## Lattice parameter c of BiPO4 (Cmcm) as a function of pressure

At what pressure does BiPO4 (Cmcm) have a lattice parameter c of 7.149 Å, within 0.010 Å? Calculations with PBEsol in SIESTA 5.4.2 answer this. Calculations are available only at the following settings: 0, 3, 6 and 12 GPa.

At 0 GPa, the starting point, the result is 7.229 Å. At this point the value is too high. From physics, pressure usually shortens the lattice parameters, so 6 GPa comes next, with a result of 7.086 Å. The last two runs, joined by a straight line, point to roughly 3.4 GPa. 3 GPa is the closest setting available and yields 7.152 Å. The search is complete after three runs, since the result lies within the tolerance.